Question: what pressure gives ScAl3 (Cu3Au type) a volume per atom of 15.90 Å³, within 0.07 Å³? The runs below use LDA as implemented in CP2K 2026.2. Runs are available at 0, 2.5, 5 and 10 GPa and at no other settings.

Starting at 0 GPa, I get 16.25 Å³. My current result is too high, and pressure lowers the volume per atom. I therefore chose 5 GPa and obtained 15.50 Å³. The linear estimate from the last two runs is about 2.3 GPa. I run the closest setting, 2.5 GPa, and get 15.85 Å³. This meets the target within the tolerance, which ends the search after three runs.

The table below lists every run described above, in the order I made them.

| pressure (GPa) | volume per atom (Å³) |
|---|---|
| 0 | 16.25 |
| 5 | 15.50 |
| 2.5 | 15.85 |